Screening crystals of space group C2/m for a target Debye temperature

Goal: among 13 crystals of space group C2/m, find one with a Debye temperature of 1174.8 K within 20.0 K. Each candidate is calculated in turn with PET-OMat-S using UPET 0.3.1.

Already known for every candidate is its mean atomic mass, given here.

```json
[
  {"candidate": "FeWB8", "mean atomic mass (u)": 33},
  {"candidate": "CrFeB8", "mean atomic mass (u)": 19},
  {"candidate": "Y6ScGaN8", "mean atomic mass (u)": 48},
  {"candidate": "Y6ScAlN8", "mean atomic mass (u)": 45},
  {"candidate": "Al5Ni2", "mean atomic mass (u)": 36},
  {"candidate": "NiCuAg2Au4Sn4", "mean atomic mass (u)": 133},
  {"candidate": "Y6ScInN8", "mean atomic mass (u)": 50},
  {"candidate": "Al5Co2Pt3", "mean atomic mass (u)": 84},
  {"candidate": "Al5Fe2Ni3", "mean atomic mass (u)": 42},
  {"candidate": "Al3Ni2Cu3", "mean atomic mass (u)": 49},
  {"candidate": "CoIr2Ru3", "mean atomic mass (u)": 124},
  {"candidate": "Co2PtIr", "mean atomic mass (u)": 126},
  {"candidate": "Al2NiAg", "mean atomic mass (u)": 55}
]
```

Among crystals of space group C2/m, earlier results show that a higher mean atomic mass mostly goes with a lower Debye temperature, and the choice follows this. For Y6ScAlN8, the first candidate, the Debye temperature is 602.5 K. Below target, so the search moves to a lower mean atomic mass: CrFeB8 at 19 u gives 1178.6 K. This crystal is the one sought, matching 1174.8 K. The search ends after two runs.